### Locating a given effective hole mass among crystals of three elements

Calculations with r2SCAN+rVV10 in VASP are used to find, among 11 crystals of three elements, one whose effective hole mass equals 0.6 mₑ within 0.1 mₑ. One candidate is calculated at a time. Structural relaxation was carried out separately, with r2SCAN+D3(BJ), before the properties were computed.

For reference, the minimum direct gaps of the candidates, taken from earlier calculations, are as follows.

```
candidate  structure  minimum direct gap (eV)
W4SeS7            Cm                     1.67
Ga4Se3S           Cm                     1.56
W2SeS3            Pm                     1.74
Si3GeS8        I-42m                     1.82
ZnSnO2          P4mm                     2.13
C8NCl4           P-1                     1.26
GaIn3Te4          Pm                     0.57
SrSnBr4       P4/nmm                     3.15
In4Se3S           Cm                     0.90
In8Se5S3          Cm                     1.00
MgSn5O6         P4mm                     1.60
```

Among crystals of three elements, a larger minimum direct gap has mostly gone with a larger effective hole mass in earlier results, and the search uses this as a guide.

1. For ZnSnO2, the first crystal calculated, the effective hole mass is 1.6 mₑ.
2. To bring the result down, a crystal with a smaller minimum direct gap is chosen, namely W4SeS7 at 1.67 eV, and it yields 0.7 mₑ.

As the result falls within the tolerance, this crystal is the one the search was for.